We search 13 crystals of two elements for one whose mean nearest-neighbour distance equals 3.1086 Å within 0.0500 Å. Each candidate requires a calculation with PET-OMat-S, carried out in UPET 0.3.1.

The following table gives the known mean atomic mass of every candidate.

```
candidate  structure  mean atomic mass (u)
Si5C3             Cm                    22
Ag5Ge2          R-3m                    98
YAu        CsCl type                   143
BaRu2         P6/mmm                   113
V3S2             R32                    43
Ru8W          I4/mmm                   110
LuS        rock salt                   104
NaGe5        P-42_1m                    64
TiO2            Pbcn                    27
In7Pd3         Im-3m                   112
Al3Rh           R-3m                    46
TaMn2       P6_3/mmc                    97
TbTe       rock salt                   143
```

Among crystals of two elements, a higher mean atomic mass has mostly been found together with a larger mean nearest-neighbour distance in earlier results. The search makes use of this. For In7Pd3, taken first, the result is 2.8253 Å. The value is below the target, which points to a higher mean atomic mass. Accordingly, YAu (mean atomic mass 143 u) is calculated and gives 3.1208 Å. This crystal is therefore the one that was sought, and the search ends here.